The task is to find a crystal with an elastic constant C12 of 29.6 GPa, within 4.0 GPa. There are 10 crystals of three elements to choose from. We calculate them one by one with SevenNet-l3i5 in SevenNet.

For each candidate, earlier calculations provide the volume per atom. The following table collects them.

| candidate | structure | volume per atom (Å³) |
|---|---|---|
| Ru8Si7Ge | R3 | 13.5 |
| MgHg2Te3 | I-4m2 | 36.3 |
| Li2TiAl | Heusler | 15.1 |
| ScInO3 | P3m1 | 12.2 |
| Zn4Te3Se | P3m1 | 28.2 |
| Fe2RuPb | Heusler | 15.4 |
| Na3AsS4 | P-43m | 41.8 |
| Mg3SO2 | P-3m1 | 12.5 |
| ScBN2 | R3m | 10.1 |
| Ba5Se4O | I4/mmm | 34.6 |

The volume per atom helps us here. In earlier results for crystals of three elements, crystals with a larger volume per atom mostly had a lower elastic constant C12.

We start with Zn4Te3Se. The result is 37.8 GPa.

Too high. We need a larger volume per atom, so we take Ba5Se4O (34.6 Å³). It gives 30.3 GPa.

The result is close enough to 29.6 GPa, and the search stops here.